Among 11 crystals of space group R-3m that contain molybdenum, one with a Young's modulus of 103.3 GPa, within 7.0 GPa, is sought. Each candidate gets a separate EAM calculation in LAMMPS 22 Jul 2025. The table lists the volume per atom for each candidate, taken from earlier calculations.

| candidate | volume per atom (Å³) |
|---|---|
| TiTaW2Mo4 | 16.24 |
| TiMo3 | 16.01 |
| Ta3Mo2 | 17.01 |
| TaW6Mo | 16.06 |
| AgMo | 17.41 |
| ZrTaW2Mo4 | 16.64 |
| Ta2W4Mo | 16.37 |
| Ta2Mo3 | 16.50 |
| FeMo3 | 14.67 |
| Ti3Mo2 | 16.81 |
| W2Mo5 | 15.78 |

In earlier results for crystals of space group R-3m that contain molybdenum, those with a larger volume per atom mostly have a lower Young's modulus. The choice of candidate follows this trend. First calculated is ZrTaW2Mo4: 275.5 GPa. The value exceeds the target, which points to a larger volume per atom. Ta3Mo2, with 17.01 Å³, gives 230.7 GPa. Above the target. Next is AgMo, whose volume per atom is larger at 17.41 Å³, giving 105.6 GPa. This crystal is the one sought, and the search ends.